Of 13 crystals that contain bismuth, one was sought with a band gap of 2.4 eV, within 0.1 eV. The band gap was calculated candidate by candidate, using PBEsol in FLEUR MaX-R8.1. Before these runs, the structures had been relaxed using PBE. Known beforehand, the mean atomic mass of each candidate is listed below.

```
candidate            mean atomic mass (u)
Na6BiSb (P-6m2)                     58.59
LaLu2BiO6 (P-3m1)                   79.38
RbBiS2 (R-3m)                       89.64
RbBiO2 (R-3m)                       81.61
Li2BiSbS4 (Pmma)                    59.11
LaAl2BiO6 (R32)                     49.78
BiSb (NiAs type)                   165.37
AlBiO3 (R3m)                        56.79
In2Bi (cubic Laves)                146.21
NaBiTe2 (R-3m)                     121.79
SrBiClO2 (Cmcm)                     72.81
DyBi2IO4 (P4/mmm)                   96.42
NaBiS2 (R-3m)                       74.02
```

The next candidate was chosen using earlier results for crystals that contain bismuth, in which a higher mean atomic mass mostly came with a smaller band gap. First candidate: RbBiO2. Its band gap came out as 0.8 eV. Since the value was too low, the next candidate needed a lower mean atomic mass. LaAl2BiO6, at 49.78 u, was run and gave 2.6 eV. Fitting a straight line to the last two results pointed to a mean atomic mass of about 53.32 u. Next was AlBiO3, with 56.79 u, the nearest available. Result: 2.4 eV. That matched the target of 2.4 eV within the tolerance, and the search among crystals stopped here.